I want the volume per atom of Al4Ni3Pt (P4/mmm) to come to 12.87 Å³, within 0.01 Å³, and I search for the biaxial strain in the (100) plane that achieves this with PBE calculations in VASP. You can choose among -1, 0, +1 and +2 %, since these are the settings at which runs can be done.

I start at 0 % and get 12.80 Å³. The current result is too low. I use the fact that stretching a crystal usually gives it more volume to choose the side, and run +1 %. The result is 12.87 Å³. That is close enough to 12.87 Å³, and the search ends.